**Finding the biaxial strain in the (001) plane at which SrCaTi2O6 (Cmmm) reaches the wanted mean nearest-neighbour distance**

Goal: the biaxial strain in the (001) plane at which the mean nearest-neighbour distance of SrCaTi2O6 (Cmmm) reaches 2.051 Å, within 0.002 Å. Calculations with r2SCAN in the unnamed code answer this. The available settings are limited to -2, -1, 0, +1 and +2 %.

At 0 %, the first run gives 2.066 Å. The value so far is too high. Since stretching a crystal usually moves its atoms apart, the next run used -2 %, which gave 2.048 Å. The target is bracketed by -2 % and 0 %. At -1 %, between them, the result is 2.057 Å. Neither -2 % nor -1 %, adjacent among the available settings, comes within tolerance of the target, although 2.051 Å lies between their results. The nearer one is -2 % (2.048 Å). Interpolating linearly, the target would be reached at about -1.7 %.